## Searching crystals that contain lanthanum for a chosen volume per atom

The goal is a volume per atom of 22.37 Å³, with a tolerance of 0.40 Å³, among 10 crystals that contain lanthanum. We work through them one by one with PET-OMat-S calculations in UPET. The mean atomic mass of every candidate is known in advance, so here it is.

| candidate | structure | mean atomic mass (u) |
|---|---|---|
| LaCuPt4 | Cmmm | 163.8 |
| LaCrGe3 | P6_3/mmc | 81.8 |
| La2Ni3 | Cmce | 90.8 |
| LaAu | Cmcm | 167.9 |
| LaMnFeIr2As12 | P-1 | 90.2 |
| LaPb3 | Cu3Au type | 190.1 |
| LaAl2FeO6 | I-42m | 34.5 |
| LaLuS2 | P4/mmm | 94.5 |
| La2Al3Pb | Pmm2 | 94.3 |
| LaTiAl4 | P6/mmm | 49.1 |

For crystals that contain lanthanum, the mean atomic mass and the volume per atom have mostly risen together in earlier results: a higher mean atomic mass, a larger volume per atom. That tells us where to look next. For the first run we take LaPb3 and get 30.92 Å³. Since that's too high, we look for a lower mean atomic mass. For LaLuS2 the mean atomic mass is 94.5 u, and the result is 22.65 Å³. Since the result is within the tolerance of the target value, this is the crystal we wanted.